Among 10 crystals that contain germanium, the question is which has a band gap of 3.6 eV, within 0.2 eV. To answer it, candidates are calculated in turn with TASK in GPAW 26.7.0. All structures were first relaxed with HSE06. Only then were the listed properties calculated, with a different method.

The following table gives the known mean atomic mass of every candidate.

\begin{tabular}{lrr}
\hline
candidate & structure & mean atomic mass (u) \\
\hline
Mg2SiGeO6 & C2/m & 24.53 \\
Zn2GeO4 & I-42d & 38.20 \\
HfGeO4 & I4\_1/amd & 52.52 \\
ZnGeP2 & I-42d & 49.99 \\
SiGeSn2O8 & I-4m2 & 38.84 \\
MgCu2GeSe2S2 & C2 & 55.76 \\
GeC & zinc blende & 42.32 \\
Ge3PbTe4 & Cm & 116.94 \\
Mg2GeO4 & I-42d & 26.46 \\
GeSe2 & I-42d & 76.86 \\
\hline
\end{tabular}

Within crystals that contain germanium, the band gap has mostly been smaller where the mean atomic mass is higher, according to earlier results. This rule, limited to crystals that contain germanium, steers the choice of candidates. The search starts with Mg2SiGeO6, which gives 5.7 eV. The value is too high. A higher mean atomic mass should help, so MgCu2GeSe2S2 (55.76 u) is next. Its result is 1.4 eV. A linear estimate through the last two results gives a mean atomic mass of about 39.78 u. Next is SiGeSn2O8, with 38.84 u, the closest among the remaining candidates. The result is 3.5 eV. This crystal meets the target of 3.6 eV, and the search stops after three runs.